At which pressure does the change in volume per atom of CoNi2RuSi8 (R3m) reach -3.9 %, within 0.2 %? Calculations with PET-MAD-S 1.6 in UPET answer this. Runs are possible only at 2, 4, 6 and 8 GPa.

With 2 GPa as the starting point, the value is -1.3 %.

With the first run at a limit of the range and its value too high, the remaining choices all lie on one side. The run at 6 GPa yields -3.8 %.

This falls within the tolerance, so the search for -3.9 % ends with two runs.